The Drude plasma energy of SnAs (rock salt) depends on the pressure. Which pressure gives 9.13 eV, within 0.01 eV? PBEsol calculations in VASP 6.6.1 are used to find out. Runs are available only at 0, 1, 2, 3 and 4 GPa.

Run 1 at 0 GPa gives 8.91 eV. First run: extreme setting, value too low. Remaining settings lie on one side. Run at 2 GPa gives 9.06 eV. The last two runs, joined by a straight line, point to about 2.9 GPa. The closest available setting is 3 GPa, which gives 9.14 eV. This meets the target of 9.13 eV. No further runs.